Take FeC5O5 (C2/c). We change its biaxial strain in the (001) plane until the strain normal to the plane is 0.948 %, within 0.200 %. The calculations are rVV10, done in the unnamed plane-wave code. There are runs at -2, -1, +1 and +2 %. Those are the only settings we can use.

Start with +1 %. The value comes out at -0.991 %. Right now we are too low. From physics, a crystal that is stretched in a plane usually gets thinner across it. So the next run should use -2 %. That run gives 1.985 %.

Draw a straight line through the last two runs. It hits the target at about -1.0 %. The nearest setting we can use is -1 %, and it gives 0.981 %. This meets the target 0.948 % within the tolerance. No more runs are needed.